**Search for the biaxial strain in the (001) plane that sets the density of FeNiSi2 (P2_1)**

At what biaxial strain in the (001) plane does the density of FeNiSi2 (P2_1) reach 6.93 g/cm³, within 0.02 g/cm³? Calculations with MACE-MPA-0 in MACE are used to answer this. Calculations are available only at -4.5, -3, -1.5 and 0 %.

A first calculation at -1.5 % gives 6.73 g/cm³.

Given that stretching a crystal usually lowers its density and that the present value is too low, the next run uses -3 %. Its result is 6.83 g/cm³.

A linear estimate from the last two runs places the target near -4.5 %. The closest setting that can be run is -4.5 %, and it gives 6.92 g/cm³.

This meets the target of 6.93 g/cm³ within the tolerance, and no further runs are needed.